We want the biaxial strain in the (001) plane that brings the in-plane stress of BaCaTi2O6 (P4mm) to −1.79 GPa, to within 0.30 GPa. Calculations with PBE in Quantum ESPRESSO 7.5 are used to find it. The workflow can run calculations only at -2, -1, +1 and +2 %.

Our first setting is +1 %. The result is 1.61 GPa.

The next run uses −1 %. It was chosen because the value so far is too high and because more stretching needs more tensile stress. The result is −0.89 GPa.

A straight line through the last two runs reaches the target at about −1.7 %. The nearest setting available is −2 %, which gives −1.65 GPa.

This meets the target within the tolerance, and the search is complete after three runs.